The target is a substitution energy of 6.309 eV, with a tolerance of 0.300 eV, among 11 bismuth-doped crystals. Each candidate is calculated separately with r2SCAN in the unnamed code.

The distance to the site's neighbours of each candidate is already known from earlier calculations:

```
candidate   crystal structure                      defect  mean distance to neighbours (Å)
BaZrO3                 I4/mcm  Bi-doped, cell of 40 atoms                           2.1999
La3SnO3                  C2/m  Bi-doped, cell of 28 atoms                           3.8640
Ta3CN2                    R32  Bi-doped, cell of 24 atoms                           2.4819
BaZnPdSb2              P4/nmm  Bi-doped, cell of 30 atoms                           2.8288
TiTaCN                    R3m  Bi-doped, cell of 52 atoms                           2.3290
TiTaNb2N4                P3m1  Bi-doped, cell of 32 atoms                           2.3937
WMoSi4C6                 P3m1  Bi-doped, cell of 48 atoms                           2.2058
TaAs                   I4_1md  Bi-doped, cell of 36 atoms                           2.7535
CaRu4Sn6                I-42m  Bi-doped, cell of 33 atoms                           2.7085
CdCu2SiTe4              I-42m  Bi-doped, cell of 32 atoms                           2.6946
MgO2                     Pa-3  Bi-doped, cell of 48 atoms                           2.3445
```

In earlier results for bismuth-doped crystals, the distance to the site's neighbours and the substitution energy mostly move in opposite directions. A larger distance to the site's neighbours therefore points to a lower substitution energy, and that guides the choice.

I started with Bi-doped La3SnO3 and got a substitution energy of -0.880 eV.

Since the value falls short, a candidate with a smaller distance to the site's neighbours comes next. That is Bi-doped BaZnPdSb2 (2.8288 Å), which gives 0.353 eV.

To bring the value up, the next candidate has a smaller distance to the site's neighbours: Bi-doped BaZrO3 (2.1999 Å). The result is 8.799 eV.

The straight line through the two most recent results crosses the target at a distance to the site's neighbours of about 2.3853 Å. Bi-doped TiTaNb2N4, at 2.3937 Å, is the closest candidate left and gives 7.544 eV.

A straight line through the last two results puts the target at a distance to the site's neighbours of about 2.5844 Å. Of the remaining candidates, Bi-doped Ta3CN2 comes closest with 2.4819 Å, and it gives 6.208 eV.

That result is within the tolerance of the target, so this is the crystal the search was after.